For GaIn3As4 (Amm2), we vary the pressure until the lattice parameter b matches 8.420 Å to within 0.020 Å, calculated with PBE in VASP. Only the settings 0, 2, 4, 6 and 8 GPa are admissible for the calculations.

The search begins at 0 GPa, with a result of 8.607 Å. The value obtained so far is too high. It is known that pressure usually shortens the lattice parameters, so the search moves to 4 GPa and obtains 8.420 Å. No further adjustment is required, as this result meets the tolerance.